The question here is which of 11 chlorine-doped crystals has a change in volume per atom of 1.5 %, within 0.2 %. We calculate the change in volume per atom for one candidate at a time, using r2SCAN+D3(BJ)-ATM in the unnamed code. From earlier calculations, the distance to the site's neighbours of each candidate is already known. The values are listed below.

```
candidate  crystal structure                                                                defect  mean distance to neighbours (Å)
BeTe             zinc blende                                            Cl-doped, cell of 54 atoms                           2.5244
ZrSeS                   P3m1                                            Cl-doped, cell of 27 atoms                           2.7136
SnO2                P4_2/mnm                                            Cl-doped, cell of 48 atoms                           2.4290
Nb2CN                  P-6m2                                            Cl-doped, cell of 48 atoms                           2.3730
GaAgSe2                I-42d                                            Cl-doped, cell of 32 atoms                           2.6845
Bi2Se3                  R-3m                                            Cl-doped, cell of 35 atoms                           3.1627
Cd3SeS2                 P3m1                                            Cl-doped, cell of 24 atoms                           2.7658
PdS                   P4_2/m                                            Cl-doped, cell of 32 atoms                           2.4313
ZnO                 wurtzite                                            Cl-doped, cell of 36 atoms                           2.3946
ZrMoS4                 P-6m2  Cl-doped, −1.6% biaxial strain in the (0001) plane, cell of 24 atoms                           2.6071
LaCuO3                  R-3c                                            Cl-doped, cell of 40 atoms                           2.1598
```

In chlorine-doped crystals, as earlier results show, the change in volume per atom mostly decreases as the distance to the site's neighbours becomes larger. This served as our guide in the search.

The first candidate is Cl-doped PdS, and its change in volume per atom comes out as 0.8 %.

The result is below the target. We therefore pick Cl-doped Nb2CN, whose distance to the site's neighbours is smaller at 2.3730 Å, and obtain 1.4 %.

This crystal therefore meets the requirement, which completes the search after two runs.